You wanted to know what thickness of a film with (10-11) faces brings the density of states near the Fermi level of Ti (P6/mmm) to 1.282 states/eV per atom, give or take 0.030 states/eV per atom. I ran PBEsol calculations in the unnamed code to find out. The set-up only allows runs at 6.8, 11.4, 15.9 and 20.5 Å, so I can't check any intermediate values.

At 11.4 Å, the starting point, the result was 1.421 states/eV per atom. Too high, then, though from one point there's no telling which way to go. I therefore did a second run at 15.9 Å, which came out at 1.276 states/eV per atom. That falls within the tolerance, so no further runs were needed.